The aim is to find, among 12 crystals of space group I4/mmm that contain nickel, one with a degree of spin polarisation near the Fermi level of 69.00 %, within 2.00 %. Candidates are calculated one after the other with PBEsol in Quantum ESPRESSO 7.5.

Each candidate has a volume per atom from earlier calculations. These are listed below.

| candidate | volume per atom (Å³) |
|---|---|
| FeNi3 | 10.6 |
| Ni | 10.5 |
| Ni2Cu2Rh | 11.5 |
| Ni3Cu2 | 10.7 |
| Co2NiCu | 10.6 |
| Ba2Ni2S2OF2 | 16.2 |
| In2NiO4 | 11.2 |
| MnNi2Cu2 | 11.1 |
| Ni2Cu2Ir | 11.6 |
| Y2NiO4 | 11.5 |
| Ni2Cu2Ru | 11.4 |
| Co2Ni | 10.4 |

The choice of the next candidate follows a trend from earlier results for crystals of space group I4/mmm that contain nickel: where the volume per atom is larger, the degree of spin polarisation near the Fermi level is mostly lower. The calculation for Ni3Cu2 comes first and yields 54.72 %. The result falls short of the target. Next comes Co2Ni, whose volume per atom is smaller at 10.4 Å³. Result: 72.85 %. This is too high, so the next candidate has a larger volume per atom: FeNi3, with 10.6 Å³. It gives 67.62 %. The search ends with this crystal.